Finding the thickness of a hydrogen-capped film with (001) faces that gives Ge (P4_32_12) a set band gap

The thickness of a hydrogen-capped film with (001) faces is sought at which the band gap of Ge (P4_32_12) comes to 2.00 eV (tolerance 0.04 eV). Method: HSE06@PBE in GPAW 26.7.0. The geometries come from an earlier relaxation with PBEsol. Only the settings 5.3, 7, 8.8 and 10.5 Å are available for runs.

The run at 7 Å comes out at 2.15 eV.

This is too high. To find the direction, a second run at 10.5 Å gives 1.68 eV.

Since the target falls between 7 Å and 10.5 Å, the run at 8.8 Å follows and gives 2.02 eV.

The target of 2.00 eV is met within the tolerance, and the search stops here.